The maximum zone-centre phonon frequency without LO shift was to come to 875 cm⁻¹, within 20 cm⁻¹, for one of 14 crystals that contain niobium. The candidates were calculated singly with PET-MAD-S 1.6 in UPET 0.3.1.

The candidates, with their volume per atom from earlier calculations, were as follows.

| candidate | structure | volume per atom (Å³) |
|---|---|---|
| Hf7Nb2 | P-6m2 | 21.11 |
| NbS | NiAs type | 15.66 |
| NbWO4 | Cmmm | 11.36 |
| Ba2NbSbS6 | P-3m1 | 26.28 |
| YNbSi2 | Pmn2_1 | 18.05 |
| ZrHfNbN3 | Imm2 | 11.56 |
| HfTa2NbC4 | R3m | 11.45 |
| TaNbAsN | Cm | 13.97 |
| Nb4W3Mo | Pm | 16.94 |
| Ti3NbSi2Ge2 | Pm | 15.72 |
| LiNbO3 | R3c | 10.54 |
| Nb2W2CN | P4mm | 12.77 |
| ZrHf2NbN4 | Cmmm | 11.56 |
| Nb8Au | I4/mmm | 18.10 |

Previous results for crystals that contain niobium indicated that the maximum zone-centre phonon frequency without LO shift mostly fell as the volume per atom rose, those with a larger volume per atom having a lower maximum zone-centre phonon frequency without LO shift. The search followed this.

HfTa2NbC4 came first and gave a maximum zone-centre phonon frequency without LO shift of 655 cm⁻¹.

Too low, so the search moved to a smaller volume per atom, choosing LiNbO3 at 10.54 Å³. It gave 861 cm⁻¹.

That result was within the tolerance, and the search among the crystals ended with this one.